A sequence of runs with GFN1-xTB in tblite is carried out to identify the strain along the line at right angles to a shortest lattice vector under uniaxial stress at which the minimum direct gap of WMoS4 (single layer) equals 1.646 eV within 0.010 eV. The settings considered here are restricted to -2, -1, 0, +1 and +2 %.

A first calculation at -1 % gives 1.810 eV. This value is too high, and a single run does not show in which direction to proceed, so a second run is made at -2 %. It gives 1.861 eV.

From a straight line through the two most recent results, the target is expected at about +2.2 %. The run is made at +2 %, the nearest available setting, and gives 1.644 eV. With this value, the target of 1.646 eV is met within the tolerance, so the search was ended after three runs.